**The biaxial strain in the (0001) plane that gives InBPN (P3m1) a chosen mean nearest-neighbour distance**

The task is to find the biaxial strain in the (0001) plane that brings the mean nearest-neighbour distance of InBPN (P3m1) to 1.808 Å, within 0.001 Å. Each run uses PBEsol in GPAW. Runs are possible at -2.4, -1.6, -0.8 and 0 % only.

At 0 %, the first calculation gives 1.814 Å.

The current value is too high. It is known that stretching a crystal usually moves its atoms apart. This points the search to -0.8 %, and the run there gives 1.808 Å. This lies within the tolerance, so the search stops here.